Which pressure gives ZnCd3S4 (P-43m) a maximum zone-centre phonon frequency without LO shift of 328.2 cm⁻¹, within 2.0 cm⁻¹, is the question here, and calculations with LDA in VASP settle it. Runs are available at 0, 1.5, 3, 4.5 and 6 GPa and at no other settings.

We begin at 0 GPa and obtain 308.8 cm⁻¹. The initial run, at the extreme setting, undershoots. Since nothing lies further out, the search continues inward with 1.5 GPa, which returns 318.2 cm⁻¹. A straight line through the last two runs reaches the target at about 3.1 GPa. The nearest available setting is 3 GPa, and it gives 327.1 cm⁻¹. That meets the target: at 3 GPa, the result is 327.1 cm⁻¹, after three runs in all.